### Candidates among crystals that contain phosphorus for a chosen band gap

Which of 16 crystals that contain phosphorus has a band gap of 2.328 eV, to within 0.060 eV? Each candidate is calculated in turn with PBE0 in VASP. The crystal structures were relaxed beforehand with PBEsol.

Known values of mean atomic mass for the candidates are as follows.

```
candidate        structure  mean atomic mass (u)
Mg3AsP                Pmm2                  35.8
Al4SbAs2P             Pmm2                  51.3
Al4AsP3                R3m                  34.5
LiZnPS4                I-4                  33.1
AlIn2SbP2             Imm2                  73.4
Ga5SbAs2P2           I-4m2                  68.2
AlP            zinc blende                  29.0
BP                wurtzite                  20.9
Al3SbP2              I-4m2                  44.1
Ga2In2SbP3            Cmm2                  73.0
Al2Ga2InAs3P2           Pm                  59.5
Al2In2Bi3P            Pmm2                 117.7
Al3Sb2P               Imm2                  59.2
BP             zinc blende                  20.9
Al3AsP2               Imm2                  36.3
Al6Sb3AsP2            Pmm2                  55.3
```

In earlier results for crystals that contain phosphorus, those with a higher mean atomic mass have mostly had a smaller band gap. This trend, which holds for crystals that contain phosphorus, is used to guide the choice. Starting with BP (zinc blende), the result is 2.676 eV. As the result is too high, the search moves to a higher mean atomic mass, choosing AlP (29.0 u). This gives 3.002 eV. AlP goes against the expected trend, moving the result away from the target. Other factors besides the mean atomic mass must matter. As the result is too high, the search moves to a higher mean atomic mass, choosing Al4SbAs2P (51.3 u). This gives 2.037 eV. On a linear estimate, the target corresponds to a mean atomic mass near 44.6 u. Among the remaining crystals Al3SbP2 is closest, at 44.1 u, and its result is 2.302 eV. This is the crystal that matches 2.328 eV, so the search finishes here.